We search 14 crystals of space group R-3m that contain iridium for one with a density of 13.07 g/cm³ to within 0.40 g/cm³. Candidates are calculated one after another using MACE-MPA-0 in MACE 0.3.16.

The following table gives the mean atomic mass, which is known for all candidates.

```
candidate   mean atomic mass (u)
Hf2Al3Ir                     105
Li2FeIrO4                     41
RbIrS2                        85
Ir4SiGe                      145
Al3Ir                         68
CoPdIr2Si8                    65
CoIrSi4                       61
NiIr                         125
Ti4FeNiIr2                    86
Li2ScTaIr4                   126
PtIr                         194
CsIrS2                        97
IrRuSi4                       68
IrRu                         147
```

The choice of the next candidate follows a tendency seen in earlier results for crystals of space group R-3m that contain iridium, where a higher mean atomic mass mostly goes with a higher density. We start with Ti4FeNiIr2, which gives 9.95 g/cm³. With the result below the target, we continue with Hf2Al3Ir, whose mean atomic mass is higher at 105 u. It gives 10.29 g/cm³. Because this is too low, the search moves to NiIr, a crystal with a higher mean atomic mass of 125 u. Its result is 16.13 g/cm³. For the wanted crystal, the guiding rule and the computed results point to a mean atomic mass in the range from 105 u to 125 u. None of the candidates not yet tried lies within that range, and so the search stops after the three runs. The nearest value we obtained was 10.29 g/cm³, for Hf2Al3Ir.